Here is how I found the pressure at which Sn2SeS3 (Cm) has a volume per atom of 21.015 Å³, to within 0.100 Å³. All runs were done with r2SCAN+D3(BJ) in VASP 6.6.1. The settings open to us are 0, 1.5, 3 and 6 GPa, and no other values can be run.

The first setting was 0 GPa, with a result of 23.854 Å³. The value so far was too high, and since pressure lowers the volume per atom, the next setting had to lie on the side that corrects this. I chose 3 GPa, which gave 22.047 Å³.

On a straight line through the previous two points the target falls at about 4.7 GPa. Taking the nearest setting, 6 GPa, gave 20.985 Å³. Since this lies within the tolerance, the search was complete after three runs.